Which of 10 crystals of three elements has a minimum direct gap of 1.9 eV, within 0.1 eV? We calculate the minimum direct gap one candidate at a time with PBEsol in GPAW 26.7.0.

The table below lists the formation energy for every candidate, taken from earlier calculations.

| candidate | formation energy (eV/atom) |
|---|---|
| MgCd3S4 (P2_1/m) | -0.78 |
| BaLiP (P-6m2) | -0.90 |
| CsScCl4 (R-3m) | -2.02 |
| MgHfO3 (I4/mcm) | -2.87 |
| Tl3Cu5O4 (C2) | -0.40 |
| GaCuS2 (R-3m) | -0.41 |
| CsInS2 (I-42d) | -0.96 |
| K2MgCl4 (I4/mmm) | -1.99 |
| Ta3Al3N8 (Pm) | -1.08 |
| PtSnS (P2_13) | -0.65 |

For crystals of three elements, earlier results suggest a simple guide: a higher formation energy usually comes with a smaller minimum direct gap. Our first calculation is for CsScCl4, and it gives a minimum direct gap of 3.0 eV. With the result above the target, the next choice is Ta3Al3N8, which has a higher formation energy of -1.08 eV/atom. Its result is 2.4 eV. We need to come down, so we try a higher formation energy: MgCd3S4 at -0.78 eV/atom, which gives 0.7 eV. From a straight line through the last two points, the target should sit at a formation energy of about -0.99 eV/atom. CsInS2, at -0.96 eV/atom, is the closest one left and gives 1.9 eV. That meets the target of 1.9 eV, and this crystal is the one we were after.